We ask at which biaxial strain in the (001) plane the mean nearest-neighbour distance of Mg2TiO4 (P4_122) reaches 1.935 Å, within 0.001 Å. LDA calculations in Quantum ESPRESSO answer this. Calculations are available only at -4.5, -3, -1.5 and 0 %.

At −4.5 %, the result is 1.907 Å.

The current result is too low. It is known that stretching a crystal usually moves its atoms apart. The search therefore moves to −1.5 %, which gives 1.927 Å.

A straight line through the last two points meets the target near −0.3 %. We take 0 %, the nearest setting, which gives 1.934 Å.

The target is reached within the tolerance. In total, three runs were made.